The aim here is to identify, among 9 crystals of 5 elements, a crystal whose minimum direct gap equals 4.78 eV within 0.20 eV. Candidates are calculated one after another with G0W0@r2SCAN in VASP. The geometries were not optimised in this step, having previously been relaxed with HSE06.

The mean atomic mass of each candidate, already known, is listed in the following table.

| candidate | mean atomic mass (u) |
|---|---|
| BaSrScNbO6 (R3) | 46 |
| BaSrScSbO6 (R3) | 49 |
| CdCu2SiSe2S2 (Fmm2) | 61 |
| Na2InH4IO4 (P4/nmm) | 30 |
| Na2InH4BrO4 (P4/nmm) | 26 |
| Na2InH4ClO4 (P4/nmm) | 22 |
| Na2InH4O4F (P4/nmm) | 21 |
| BaSrScBiO6 (R3) | 57 |
| Al3Ga3Sb2As3P (Cm) | 66 |

In earlier results for crystals of 5 elements, the mean atomic mass and the minimum direct gap mostly move in opposite directions, those with a higher mean atomic mass having a smaller minimum direct gap. This serves as a guide to the choice.

The first candidate is Na2InH4BrO4, for which the minimum direct gap comes out as 6.12 eV.

To lower the result, the search moves to a higher mean atomic mass, selecting BaSrScNbO6 (46 u). The value obtained is 4.65 eV.

With this value, the crystal meets the target of 4.78 eV and the search is complete after two runs.